Calculations with rVV10 in the unnamed code were used to find at which pressure the minimum direct gap of B2PN (Amm2) came to 1.37 eV, within 0.01 eV. At no setting other than 0, 1, 2 and 3 GPa was a run possible.

Starting at 2 GPa, the calculation returned 1.19 eV.

With the result too low and no direction yet known, the next run was placed at 0 GPa. It gave 1.37 eV. The target of 1.37 eV was thereby met within the tolerance, and the search ended after two runs.